Target: mean nearest-neighbour distance of 2.76 Å, tolerance 0.03 Å. Candidates: 14 crystals that contain hafnium. Method: r2SCAN. Program: VASP. Calculations are made one candidate at a time.

The mean atomic mass of each candidate is already known and is listed below.

<table>
<tr><th>candidate</th><th>structure</th><th>mean atomic mass (u)</th></tr>
<tr><td>HfNbCr2Mo4</td><td>P4/mmm</td><td>95</td></tr>
<tr><td>HfRh3</td><td>Cu3Au type</td><td>122</td></tr>
<tr><td>HfGeSnC</td><td>R3m</td><td>95</td></tr>
<tr><td>HfTi2MoO8</td><td>Pmmm</td><td>42</td></tr>
<tr><td>Zr3Hf3SN6O2</td><td>Cm</td><td>64</td></tr>
<tr><td>ZrHf2TiO8</td><td>Pmmm</td><td>52</td></tr>
<tr><td>Hf2CoNi3Si4</td><td>C222</td><td>70</td></tr>
<tr><td>ZrHf2TiO8</td><td>I-4</td><td>52</td></tr>
<tr><td>Hf3Ta3Al2C4</td><td>P3m1</td><td>98</td></tr>
<tr><td>HfVSiC</td><td>R3m</td><td>67</td></tr>
<tr><td>ZrHfTi2Se8</td><td>C222</td><td>83</td></tr>
<tr><td>HfNi3</td><td>R-3m</td><td>89</td></tr>
<tr><td>HfTiW2Si4</td><td>Pm</td><td>88</td></tr>
<tr><td>HfMo3N4</td><td>I4/mmm</td><td>65</td></tr>
</table>

Selection rule, valid for crystals that contain hafnium: a higher mean atomic mass mostly indicates a larger mean nearest-neighbour distance, according to earlier results.

1. Run 1, Hf3Ta3Al2C4: 2.33 Å.
2. Below target. Selecting a higher mean atomic mass: HfRh3, mean atomic mass 122 u, result 2.77 Å.

The search is complete: the crystal sought has been identified after two runs.